### Target mean nearest-neighbour distance of Ga4TeSe3 (P3m1) and the corresponding strain along [1-100] under uniaxial stress

For Ga4TeSe3 (P3m1), the strain along [1-100] under uniaxial stress that brings the mean nearest-neighbour distance to 2.4887 Å within 0.0005 Å was sought through calculations with PBE+D3(BJ) in GPAW. Calculations can be performed only at the following settings: -2.25, -1.5, -0.75 and 0 %.

At −2.25 %, the first calculation yielded 2.4822 Å. Because stretching a crystal usually moves its atoms apart, a value that is too low indicates on which side the next setting should lie. Accordingly, −1.5 % was tried, with a result of 2.4853 Å. According to a straight line through the two latest results, the target lies at about −0.68 %. At −0.75 %, the nearest possible setting, 2.4886 Å was obtained. The target of 2.4887 Å was thus met within the tolerance, and no further runs were made.